### Dependence of the density of GaInAsP (P-4m2) on biaxial strain in the (110) plane

Calculations with PBEsol in VASP are used to determine the biaxial strain in the (110) plane at which GaInAsP (P-4m2) has a density of 5.090 g/cm³, within 0.010 g/cm³. Because the runs were restricted to -3.6, -2.4, -1.2 and 0 %, intermediate settings are not considered here.

For the first run, at 0 %, the value obtained is 5.032 g/cm³.

As the result is too low and stretching a crystal usually lowers its density, the search moves to -1.2 %. That run gives 5.094 g/cm³.

The result is close enough to the target value of 5.090 g/cm³, so the search ends after two runs.